### A survey of silver vacancies in search of a wanted defect formation energy

We want to find, among 12 silver vacancies, one whose defect formation energy is 0.27 eV to within 0.05 eV. Each candidate is calculated in turn with PET-OMAD-S in UPET 0.3.1.

Earlier calculations provide the maximum shift of a host atom of each candidate, and we list these values here.

```json
[
  {"candidate": "Cu2Ag10Sn3Sb", "crystal structure": "Pm", "defect": "Ag vacancy (site 7 of 10), cell of 31 atoms", "max. shift of a host atom (Å)": 0.3},
  {"candidate": "Li3Ag", "crystal structure": "Fm-3m", "defect": "Ag vacancy, cell of 31 atoms", "max. shift of a host atom (Å)": 0.2},
  {"candidate": "Ag2O", "crystal structure": "Pn-3m", "defect": "Ag vacancy, cell of 47 atoms", "max. shift of a host atom (Å)": 0.3},
  {"candidate": "AgPt3", "crystal structure": "Cmmm", "defect": "Ag vacancy, +0.5% biaxial strain in the (110) plane, cell of 31 atoms", "max. shift of a host atom (Å)": 0.1},
  {"candidate": "Ti2Ag", "crystal structure": "I4/mmm", "defect": "Ag vacancy, cell of 26 atoms", "max. shift of a host atom (Å)": 0.0},
  {"candidate": "Nb3Ag", "crystal structure": "P2/m", "defect": "Ag vacancy, cell of 31 atoms", "max. shift of a host atom (Å)": 0.1},
  {"candidate": "InAgAu3", "crystal structure": "P3m1", "defect": "Ag vacancy, cell of 29 atoms", "max. shift of a host atom (Å)": 0.2},
  {"candidate": "Ag", "crystal structure": "R-3m", "defect": "Ag vacancy (site 2 of 2), cell of 26 atoms", "max. shift of a host atom (Å)": 0.0},
  {"candidate": "AlAg", "crystal structure": "WC type", "defect": "Ag vacancy, cell of 35 atoms", "max. shift of a host atom (Å)": 0.1},
  {"candidate": "LiAg2", "crystal structure": "P2/m", "defect": "Ag vacancy (next to 10 Ag and 2 Li), cell of 23 atoms", "max. shift of a host atom (Å)": 0.1},
  {"candidate": "YAgAu4", "crystal structure": "F-43m", "defect": "Ag vacancy, cell of 23 atoms", "max. shift of a host atom (Å)": 0.0},
  {"candidate": "Cu3Ag", "crystal structure": "Cu3Au type", "defect": "Ag vacancy, cell of 31 atoms", "max. shift of a host atom (Å)": 0.1}
]
```

The choice is guided by a trend seen in earlier results for silver vacancies: a larger maximum shift of a host atom mostly comes with a lower defect formation energy.

The search opens with the Ag vacancy in Ti2Ag, whose defect formation energy is 1.45 eV. Since the result is too high, we move to the Ag vacancy in Li3Ag, whose maximum shift of a host atom of 0.2 Å is larger. Its result is 0.79 eV. This is too high, so we turn to a crystal with a larger maximum shift of a host atom: the Ag vacancy in Cu2Ag10Sn3Sb, with 0.3 Å. It gives 0.30 eV. For the Ag vacancy in Cu2Ag10Sn3Sb we obtain 0.30 eV, which meets the target. The search needed three runs.